Question: which of the 14 crystals of space group R-3 has a formation energy of -2.739 eV/atom, within 0.100 eV/atom? The formation energy is calculated with r2SCAN in the unnamed code, one candidate at a time.

The mean nearest-neighbour distance of each candidate is known from earlier calculations:

```
candidate,mean nearest-neighbour distance (Å)
Ca2ScBiO6,2.1341
CoPtCl6,2.3601
Li2TaNbO6,1.9834
AgBiO3,2.1631
ZrV6N7,1.9404
La2ScAlO6,2.0319
MgTiO3,1.9002
CoPtBr6,2.5176
YGaO3,2.0146
PdSnCl6,2.4767
CoPtF6,1.9624
Ti3Ni4,2.4294
Th3Au4,3.0192
Y3Au4,2.9008
```

Earlier results for crystals of space group R-3 show that those with a larger mean nearest-neighbour distance mostly have a higher formation energy. This guides the choice among the candidates. First candidate: Ti3Ni4, with a formation energy of -0.410 eV/atom. Too high, so a crystal with a smaller mean nearest-neighbour distance is next: MgTiO3, with mean nearest-neighbour distance 1.9002 Å. It gives -3.244 eV/atom. A straight line through the last two results puts the target at a mean nearest-neighbour distance of about 1.9945 Å. Nearest among those left: Li2TaNbO6 (1.9834 Å), which gives -2.849 eV/atom. The last two results, joined by a straight line, place the target near a mean nearest-neighbour distance of 2.0066 Å. YGaO3, with 2.0146 Å, comes nearest and gives -2.786 eV/atom. This crystal is the one sought, and the search ends.